The aim here is to find the share of Hf replaced by Zr for which Hf3Si3N8 (R3) has a volume per atom of 11.619 Å³, within 0.005 Å³, using PBEsol calculations in Quantum ESPRESSO. Runs are limited to 0, 33.3, 66.7 and 100 %, and no intermediate settings are available.

Starting at 100 %, we obtain 11.652 Å³. A value that is too high at the outermost setting leaves only one direction for the search. The next run therefore used 33.3 %, and the value obtained was 11.581 Å³. From the last two runs, a linear estimate puts the target at roughly 69 %. The run at 66.7 %, the nearest available setting, gives 11.617 Å³. This lies within the tolerance, and the search is complete after three runs in total.

All runs mentioned in this section appear in the table that follows, arranged in the order of their execution.

| share replaced (%) | volume per atom (Å³) |
|---|---|
| 100 | 11.652 |
| 33.3 | 11.581 |
| 66.7 | 11.617 |